The target is a maximum zone-centre phonon frequency without LO shift of 250.39 cm⁻¹, within 20.00 cm⁻¹, among 11 crystals that contain indium. The maximum zone-centre phonon frequency without LO shift is obtained for one candidate at a time from MACE-MPA-0 calculations in MACE 0.3.16. The bulk modulus of each candidate is known from earlier calculations and is listed below.

\begin{tabular}{lr}
\hline
candidate & bulk modulus (GPa) \\
\hline
Ga4InAs5 (R3m) & 57.6 \\
InAu4Sb (F-43m) & 84.4 \\
Ga2InAsN2 (P3m1) & 88.0 \\
ScInN2 (Pmn2\_1) & 121.4 \\
InBAsN (P3m1) & 73.2 \\
ScGaInAs3 (I4mm) & 55.7 \\
GaIn2Sb3 (Cm) & 43.4 \\
In2Au2Sn (P-3m1) & 45.6 \\
In6AsP2N3 (P3m1) & 74.8 \\
Na2GaInS4 (I-4) & 33.1 \\
Al2Ga3InP3N3 (P31m) & 87.8 \\
\hline
\end{tabular}

In earlier results for crystals that contain indium, the bulk modulus and the maximum zone-centre phonon frequency without LO shift mostly rise together: a higher bulk modulus goes with a higher maximum zone-centre phonon frequency without LO shift. This is used to select candidates. The first crystal calculated is Al2Ga3InP3N3, with the result 464.96 cm⁻¹. The result lies above the target. Moving to a lower bulk modulus, the next candidate is ScGaInAs3, at 55.7 GPa, and it gives 239.18 cm⁻¹. The result matches the target of 250.39 cm⁻¹, so this is the crystal that was looked for.